Adjusting biaxial strain in the (100) plane to set the mean nearest-neighbour distance of Al5Co2 (C2/m)

Calculations with LDA in VASP were used to find the biaxial strain in the (100) plane at which the mean nearest-neighbour distance of Al5Co2 (C2/m) came to 2.4613 Å, to within 0.0010 Å. Runs were available for 0, +0.8, +1.6 and +2.4 %, and only for these.

A first run was made at 0 %. It gave 2.4512 Å. +1.6 % was run next and gave 2.4689 Å. It lay on the side indicated by physics, since stretching a crystal usually moves its atoms apart and the value so far had been too low. From the last two runs, a linear estimate placed the target near +0.91 %. Since +0.8 % was the closest available setting, it was used, giving 2.4617 Å. This lay close enough to 2.4613 Å, and the search was ended after three runs.